### Screening crystals of space group P2 for a target minimum direct gap

We search 12 crystals of space group P2 for one with a minimum direct gap of 4.1 eV within 0.2 eV, calculating minimum direct gap with HSE06@PBE in GPAW for one candidate at a time. Crystal structures were relaxed beforehand with r2SCAN.

The mean atomic mass of each candidate is known beforehand and listed below.

| candidate | mean atomic mass (u) |
|---|---|
| Y2TaNbO8 | 48 |
| ZnCdW2O8 | 56 |
| ZrSiO4 | 31 |
| SiGeSnO6 | 35 |
| Lu2TaNbO8 | 63 |
| HfSn3O8 | 55 |
| LuYTa2O8 | 63 |
| Ga8As5P3 | 64 |
| HfSiGeO6 | 42 |
| HfSiO4 | 45 |
| MgCdMo2O8 | 38 |
| Pb6TeSe3S2 | 139 |

For crystals of space group P2, a smaller minimum direct gap is mostly found together with a higher mean atomic mass, according to earlier results. Candidates are chosen accordingly.

For Y2TaNbO8, the first candidate, the calculated minimum direct gap is 5.9 eV. Since the result is too high, the next candidate has a higher mean atomic mass. Ga8As5P3, with 64 u, gives 1.8 eV. The last two points, taken as linear, give a mean atomic mass of about 55 u for the target. The nearest remaining candidate, HfSn3O8 with 55 u, gives 4.1 eV. The target of 4.1 eV is met by HfSn3O8, with 4.1 eV, after three runs in total.